Among 10 crystals of three elements, one is to be found whose minimum direct gap equals 1.150 eV within a tolerance of 0.060 eV. The candidates are calculated one after another, with PBE0 in VASP. All structures used here had been relaxed beforehand, with PBE+D3(BJ).

For all candidates, the mean atomic mass is known in advance. The values are as follows.

<table>
<tr><th>candidate</th><th>mean atomic mass (u)</th></tr>
<tr><td>W3MoSe8 (Pmm2)</td><td>106.60</td></tr>
<tr><td>Mo4Te5S3 (Pm)</td><td>93.17</td></tr>
<tr><td>HfTiI8 (P2)</td><td>124.16</td></tr>
<tr><td>Bi4Te3S3 (R3m)</td><td>131.49</td></tr>
<tr><td>Al2TeSe (R3m)</td><td>65.13</td></tr>
<tr><td>NaGaBr4 (Cmcm)</td><td>68.72</td></tr>
<tr><td>WMo3Se8 (Pmm2)</td><td>91.95</td></tr>
<tr><td>Ga2TeSe (R3m)</td><td>86.50</td></tr>
<tr><td>VBiC2 (R3m)</td><td>70.99</td></tr>
<tr><td>In2TeSe (R3m)</td><td>109.05</td></tr>
</table>

The selection is guided by earlier results for crystals of three elements, in which a higher mean atomic mass mostly accompanies a smaller minimum direct gap.

A first calculation is made for W3MoSe8, giving 2.237 eV.

The value lies above the target. A candidate with a higher mean atomic mass is therefore needed, and Bi4Te3S3, with 131.49 u, is calculated, giving 1.160 eV.

This result is within the tolerance of the target, so the search among the crystals is complete.